# Determination of the shear strain between [001] and [110] required for a target band gap in AlN (rock salt)

For AlN (rock salt), the shear strain between [001] and [110] required to bring the band gap to 5.883 eV, within 0.020 eV, was established by a series of HSE06@PBE calculations with GPAW. The structures used here were obtained from a preceding relaxation with PBEsol. No runs are possible at settings other than 0, +1.2, +2.4 and +3.6 %.

The search was started at 0 %, where 6.001 eV was found. The first run sat at the edge of the available settings and exceeded the target. The search therefore moved inward to +1.2 %, where the result was 5.887 eV. With this value, the target is reproduced within the tolerance, and the search was terminated.